Target: a density of 6.276 g/cm³ for Ba2TiSnO6 (P4/mmm), within 0.010 g/cm³. The setting varied is biaxial strain in the (001) plane, and each run is carried out with MACE-MPA-0 in MACE. Calculations can be carried out only at -1, 0, +1 and +2 %, so any answer is restricted to these settings.

Starting at +1 % gives a value of 6.362 g/cm³. At this point the result is too high. It is known that stretching a crystal usually lowers its density, so the search moves to +2 %, obtaining 6.277 g/cm³. That is within the tolerance of the target value, and no further runs are needed.